Which of the crystals that contain rhenium meets a set formation energy

The target was a formation energy of -1.992 eV/atom, within 0.070 eV/atom, among 11 crystals that contain rhenium. Calculations used PBEsol in VASP 6.6.1, one candidate at a time.

The mean atomic mass of each candidate was already known and is listed below.

| candidate | mean atomic mass (u) |
|---|---|
| Fe3Pt2Re3 (Amm2) | 139.5 |
| LaRe2SiC (Cmcm) | 110.3 |
| Ir5Re3 (Pmm2) | 190.0 |
| Na2ReCl6 (Fm-3m) | 49.4 |
| AlRe3 (Cmcm) | 146.4 |
| HfTaZnRe (F-43m) | 152.8 |
| NiPt2Re (P4/mmm) | 158.8 |
| RbRe2O6 (Fd-3m) | 61.5 |
| Re3B (Cmcm) | 142.4 |
| RuRe (CsCl type) | 143.6 |
| NaLi4ReO6 (C2) | 27.7 |

For crystals that contain rhenium, earlier results indicated that the formation energy was mostly higher when the mean atomic mass was higher. Candidates were picked on that basis. The first calculation, for HfTaZnRe, returned -0.162 eV/atom. Since the value exceeded the target, NaLi4ReO6 was chosen for its lower mean atomic mass of 27.7 u. Its result was -1.954 eV/atom. It matched -1.992 eV/atom within the tolerance, which identified it as the crystal looked for. The search took two runs.